The aim was to find the biaxial strain in the (001) plane at which the volume per atom of ZrSiO4 (I4_1/amd) reached 11.038 Å³, within 0.020 Å³. Calculations with PBEsol in the unnamed code were used to answer this. Only the settings -1, 0, +1 and +2 % were available for the runs.

At 0 %, the first run gave 10.901 Å³.

Because stretching a crystal usually gives it more volume, a result that was too low indicated which side to search next. The workflow ran +2 % and obtained 11.210 Å³.

A linear estimate from the last two runs put the target at about +0.9 %, so the next run was made at the nearest available setting, +1 %. It gave 11.052 Å³.

This was within the tolerance of the target, and the search ended after three runs.

Each run from the steps above appears in the table below, listed in the order of execution.

```
strain (%)  volume per atom (Å³)
0                         10.901
2                         11.210
1                         11.052
```